Target: a maximum zone-centre phonon frequency without LO shift of 278 cm⁻¹ for Zn2SeS (P-4m2), within 1 cm⁻¹. Variable: biaxial strain in the (001) plane. Method: PBEsol in Quantum ESPRESSO. The available settings are restricted to 0, +1.5, +3 and +4.5 %.

Run 1 is made at 0 %. Result: 287 cm⁻¹. Because the starting setting lies at the edge of the range and its result is too high, the remaining settings all lie on one side. Of these, +3 % is run next and yields 277 cm⁻¹. With this result inside the tolerance of the target, the search is complete. By interpolation, the value would equal 278 cm⁻¹ exactly at about +2.70 %.